Sought here is the share of Ca replaced by Sr that gives Ca3BiN (Pm-3m) a volume per atom of 24.460 Å³ within 0.200 Å³. The values come from PET-OMAD-S in UPET 0.3.1. At settings other than 0, 33.3, 66.7, 83.3 and 100 %, no runs can be done.

A first calculation at 0 % returns 22.727 Å³. Starting from an extreme setting gave a value that was too low. That leaves settings on one side only, and 33.3 % comes next, with a result of 24.413 Å³. This falls within the tolerance, so the search for 24.460 Å³ ends with two runs.